Search over the pressure for a target density in ScAl2InO6 (P-3m1)

For ScAl2InO6 (P-3m1), the pressure required for a density of 4.855 g/cm³ within 0.010 g/cm³ is located by successive PBEsol runs in SIESTA. Calculations are available only at the following settings: 0, 3, 6 and 9 GPa.

Starting at 0 GPa, the calculation returns 4.790 g/cm³. The result so far is too low. Given that pressure raises the density, 3 GPa is chosen next and yields 4.862 g/cm³. This lies within the tolerance, and the search ends. Interpolating between the calculated points, 4.855 g/cm³ is reached at about 2.71 GPa.